This search addresses the biaxial strain in the (0001) plane at which HfSiO4 (R-3m) attains a mean nearest-neighbour distance of 1.708 Å (tolerance 0.001 Å), using Quantum ESPRESSO at the PBE level. The search was confined to the discrete settings -1.5, -0.75, 0, +0.75 and +1.5 %.

A value of 1.701 Å results from the initial calculation at -0.75 %. 0 % was tried next, because the value so far was too low and stretching a crystal usually moves its atoms apart. It gave 1.704 Å. The target is estimated at roughly +1.00 % by a straight line through the last two points. The calculation is performed at the nearest available setting, +0.75 %, giving 1.706 Å. From a straight line through the two most recent results, the target is expected at about +1.50 %. At +1.5 %, the nearest available setting, 1.708 Å is obtained. With this value, the target of 1.708 Å is reached within the tolerance after four runs, and the search was stopped.